### Screening of crystals that contain sulfur for a target mean nearest-neighbour distance

Target: a mean nearest-neighbour distance of 2.5226 Å within 0.0090 Å, among 8 crystals that contain sulfur. Each candidate was calculated individually with r2SCAN+D3(BJ)-ATM using the unnamed plane-wave code. Each candidate is listed below with its mean atomic mass, which was available before the search.

```
candidate       structure  mean atomic mass (u)
In2Ag2SeS3             C2                    78
As2H2C9S2Cl2          P-1                    23
SnSeS                P3m1                    77
GeSeS                P3m1                    61
MgCd2SeS2            P3m1                    65
In2SeS              P-6m2                    85
SiSeS                P3m1                    46
Ga3In5Te2Se2S4       P3m1                    83
```

The choice of candidates relied on earlier results for crystals that contain sulfur, in which the mean nearest-neighbour distance is mostly larger where the mean atomic mass is higher.

The calculation for Ga3In5Te2Se2S4, taken first, yields 2.5709 Å. This is above the target, so a crystal with a lower mean atomic mass was chosen next: SnSeS, whose mean atomic mass is 77 u. It gives 2.6289 Å. Against the rule of thumb, SnSeS lies further from the target. Other factors than the mean atomic mass evidently matter. The search continues. To lower the result, a candidate with a lower mean atomic mass was selected: MgCd2SeS2, with 65 u. It gives 2.5186 Å. This crystal is the one sought, and the search ends after three runs.